For Mo (bcc), the pressure was sought at which the density equals 11.1 g/cm³, within 0.1 g/cm³. The answer was obtained from PBEsol calculations in Quantum ESPRESSO 7.5. Only 0, 5, 10 and 20 GPa are available as settings for these runs.

At 0 GPa, the first run gave 10.4 g/cm³. So far the value is too low. The next setting, 5 GPa, was picked on the side indicated by the fact that pressure raises the density, and it gave 10.6 g/cm³.

The last two runs, joined by a straight line, reach the target at about 17.5 GPa. The run at 20 GPa, the nearest available setting, gave 11.1 g/cm³. The target of 11.1 g/cm³ is met within the tolerance, so no further runs were needed.